The volume per atom of MgZn4CdO6 (P2/m) is to be brought to 10.481 Å³, within 0.020 Å³, by choice of the biaxial strain in the (001) plane. Runs at several settings are calculated with MACE-MPA-0 in MACE. Runs may be carried out at -1.6, -0.8, 0, +0.8 and +1.6 %, and at no other settings.

The first run is made at 0 %, and 10.690 Å³ is obtained. Because stretching a crystal usually gives it more volume, a value that is too high indicates on which side the next setting should lie. The setting -0.8 % was taken and yielded 10.593 Å³. Linear estimation from the last two runs points to about -1.72 %, so -1.6 % is used as the nearest setting. This yields 10.494 Å³. 10.494 Å³ at -1.6 % is within the tolerance, so the target is met.